At which share of Cl replaced by I does the volume per atom of LiCl (rock salt) come to 22.2 Å³, within 0.5 Å³? This is determined here by calculations with r2SCAN, carried out in VASP 6.6.1. Only the settings 0, 25, 50, 75 and 100 % were available for the runs.

We start at 0 %, where the calculation yields 16.7 Å³.

The opening run sat at one end of the available settings, and the value it produced was too low. The remaining candidates all lie on one side, so 50 % comes next. Its result is 22.5 Å³.

That value is close enough to the target of 22.2 Å³, and no further runs are needed.

By interpolation between the results, a value of exactly 22.2 Å³ corresponds to about 47.4 %.